The task: find which of 10 crystals of the Cu3Au type reaches a bulk modulus of 38.63 GPa, within 7.00 GPa, calculating one candidate at a time with PET-OMat-S in UPET. Earlier calculations give the mean nearest-neighbour distance of each candidate:

```
candidate  mean nearest-neighbour distance (Å)
NiCu3                                     2.53
Fe3Ru                                     2.52
ScIn3                                     3.22
NiAg3                                     2.83
CaSn3                                     3.38
ZrIr3                                     2.81
Mn3Si                                     2.55
AlPt3                                     2.77
Ag3Sb                                     3.03
NiAu3                                     2.84
```

In earlier results for crystals of the Cu3Au type, mean nearest-neighbour distance and bulk modulus mostly move in opposite directions, a larger mean nearest-neighbour distance coming with lower values of bulk modulus. The next candidate is chosen accordingly.

For ZrIr3, the first candidate, the bulk modulus is 260.86 GPa. The value is too high, so CaSn3 is tried next for its larger mean nearest-neighbour distance of 3.38 Å. It gives 42.82 GPa. This crystal is the one looked for, found after two runs.